This record follows a search for the pressure that brings the lattice parameter a of BaO (rock salt) to 5.398 Å, within 0.005 Å. All runs used LDA in Quantum ESPRESSO. Keep in mind that runs exist for 0, 1.5, 3 and 6 GPa only.

The first run, at 0 GPa, gives 5.458 Å. We know that pressure usually shortens the lattice parameters. With the value too high, the next run uses 3 GPa and gives 5.400 Å. This is within the tolerance, so the search stops here.